# Adjusting the maximum atomic spin moment of Hf2VSe6 (single layer) by biaxial strain in its plane

For Hf2VSe6 (single layer), the task is to locate the biaxial strain in its plane that gives a maximum atomic spin moment of 1.06 μB, with a tolerance of 0.01 μB. The runs are done with PBEsol in Quantum ESPRESSO. We cannot choose the setting freely, because runs are possible only at -2.4, -1.2, 0 and +2.4 %.

A first calculation at 0 % yields 1.09 μB.
Too high, then. To learn which way to go, a second run is made at -2.4 %, and it gives 1.00 μB.
A straight line through the last two runs reaches the target at about -0.8 %. The nearest setting available is -1.2 %, which gives 1.07 μB.
This agrees with the target within the tolerance, which concludes the search.